Finding the biaxial strain in the (001) plane that gives TaNb3VN5 (Cm) the wanted volume per atom

My target is a volume per atom of 10.13 Å³ for TaNb3VN5 (Cm), with a tolerance of 0.03 Å³. I vary the biaxial strain in the (001) plane and calculate each setting with PET-OMAD-S in UPET. I can only run calculations at the following settings: -2, -1, 0, +1 and +2 %.

At 0 % I get 10.25 Å³. The value so far was too high. Since stretching a crystal usually gives it more volume, I moved to -2 %, on the side this points to, and obtained 9.97 Å³.

The linear estimate from the last two runs is about -0.9 %. At -1 %, the nearest setting I can use, the result is 10.11 Å³. This result lies within the tolerance, and I ended the search at this point.